# Tuning the mean nearest-neighbour distance of Al2PN (R3m) by thickness of a film with (11-20) faces

Exercise: at which thickness of a film with (11-20) faces does the mean nearest-neighbour distance of Al2PN (R3m) reach 1.967 Å, within 0.003 Å? Calculations with MACE-MPA-0 in MACE answer this. We may compute the crystal at 3.5, 5.2, 6.9 and 8.7 Å and at no other setting.

The first run, at 6.9 Å, gives 1.977 Å.

Too high. A single run does not tell the direction, so we try 8.7 Å as well and get 1.989 Å.

Moving this way made things worse. A run at 5.2 Å, on the other side, gives 1.967 Å.

Close enough to 1.967 Å, within the tolerance. Done.